At what pressure does the lattice parameter a of TiNiSi2Ge2 (C2) reach 4.8865 Å, within 0.0100 Å? We answer this with calculations using r2SCAN in GPAW. Only the following settings are available for runs: 0, 5, 10 and 20 GPa.

The run at 5 GPa comes first and gives 4.7603 Å.

At this stage the value is too low. Physics helps with the next step: pressure usually shortens the lattice parameters. We therefore choose 0 GPa, which gives 4.8916 Å.

That is within the tolerance, and the search is complete.